We ask at which strain along [010] under uniaxial stress the minimum direct gap of NbVO5 (Pmn2_1) reaches 1.91 eV, within 0.01 eV. PBE calculations in SIESTA answer this. Before these calculations, all structures had been relaxed with r2SCAN. Calculations are available only at -3, -2, -1 and 0 %.

At 0 %, the result is 1.96 eV.
The search began at an end of the available settings. That result exceeds the target. The next candidate is −2 %, on the only side left. It yields 1.86 eV.
Drawing a straight line through the last two results points to about −1.0 %. At the nearest setting, −1 %, the result is 1.91 eV.
The target is reached within the tolerance. In total, three runs were made.